At which share of Pb replaced by Hg does the volume per atom of SnPb3 (C2/m) reach 29.1 Å³, within 0.2 Å³? We answer this with PBEsol calculations in VASP. Keep in mind that runs can be done at 0, 33.3, 66.7 and 100 % and nowhere in between.

Start with 100 %: the result is 24.4 Å³. The first result, taken at an end of the range, was too low. That leaves settings on one side only, so we go on with 66.7 %, which yields 26.1 Å³. From the last two runs, a linear estimate puts the target at about 8 %. At 0 %, the nearest available setting, the result is 29.2 Å³. That is close enough to the target of 29.1 Å³, and we are done after three runs.